### Adjusting the biaxial strain in the (001) plane to set the Fermi velocity of CuO (P4_2/mmc)

The task here is to find the biaxial strain in the (001) plane at which the Fermi velocity of CuO (P4_2/mmc) comes to 3.023 ×10⁵ m/s, within 0.005 ×10⁵ m/s. We answer it by calculation with PBE in Quantum ESPRESSO. The crystal structures had been relaxed beforehand with another method, PBEsol. For this question the available settings are -2.4, -1.2, 0, +1.2 and +2.4 %, and the answer must be drawn from among them.

The first run, at -2.4 %, gives 2.979 ×10⁵ m/s. A value that is too low at the very edge of the range leaves only one side to search. Of the settings on that side, -1.2 % comes next. It gives 2.996 ×10⁵ m/s. A straight line through the last two runs reaches the target at about +0.7 %. The nearest setting available is +1.2 %, which gives 3.050 ×10⁵ m/s. The last two runs, joined by a straight line, point to roughly 0.0 %. At 0 %, the nearest available setting, the result is 3.020 ×10⁵ m/s. With this result inside the tolerance, the search is complete. It took four runs.